Question: what share of Ti replaced by Hf gives TiB2 (P6/mmm) a shear modulus of 227.71 GPa, within 2.00 GPa? Runs at several settings with PET-OMAD-S in UPET 0.3.1 answer it. The calculations are limited to 0, 33.3, 66.7 and 100 %, and no other settings are possible.

At 100 % the result is 207.80 GPa.

First run: extreme setting, value too low. Only the settings on one side remain, so 66.7 % comes next. Result: 217.41 GPa.

Drawing a straight line through the last two points puts the target near 31 %. We run at 33.3 %, the closest setting, and get 227.37 GPa.

This is within the tolerance, so the search stops here.